# Finding the biaxial strain in the (001) plane that gives GaBAs2 (P-4m2) a chosen density

Aim: find the biaxial strain in the (001) plane at which GaBAs2 (P-4m2) has a density of 5.31 g/cm³, within 0.02 g/cm³. Method: MS2, run in VASP 6.6.1. The available settings are -2, -1, 0, +1 and +2 %, and no others.

Starting at 0 %, the value comes out at 5.38 g/cm³. So far the result is too high. It is known that stretching a crystal usually lowers its density. The search therefore moves to +1 %, which gives 5.31 g/cm³. This lies close enough to the target of 5.31 g/cm³, and the search stops after two runs.